The task is to pick from 11 crystals that contain boron the one whose bulk modulus comes within 9 GPa of 96 GPa. Calculations with PBEsol in the unnamed code are run for one candidate at a time.

Earlier calculations give the volume per atom of each candidate, as listed in the table below.

```
candidate,volume per atom (Å³)
BaGaBO3F2 (P-62c),12.2
InB2N3 (P3m1),8.7
VB (rock salt),9.5
Li2InBS4 (I-4),18.5
AlRe2B2 (Cmmm),10.5
Pt2B (P4/mmm),12.8
Al2GaB3As6 (P3m1),17.9
AlB3As2P2 (Fmm2),14.6
B6PN5 (Cm),6.8
Sc3Al3Ga3In2BN12 (P3),11.8
CaPt6B2 (P6/mmm),16.1
```

Earlier results for crystals that contain boron show that volume per atom and bulk modulus mostly move in opposite directions, so that a larger volume per atom tends to go with a smaller value of bulk modulus. We use this to guide the choice among the candidates.

First we calculate VB and obtain a bulk modulus of 248 GPa.

Since the result is too high, we choose CaPt6B2, whose volume per atom of 16.1 Å³ is larger. The calculation gives 187 GPa.

This is too high, so we turn to a crystal with a larger volume per atom: Li2InBS4, whose volume per atom is 18.5 Å³. It gives 51 GPa.

If the last two results are joined by a straight line, the target falls at a volume per atom of about 17.7 Å³. The remaining candidate closest to this is Al2GaB3As6, with 17.9 Å³, and we find 91 GPa.

This is the crystal we were looking for, and it took four runs to find it.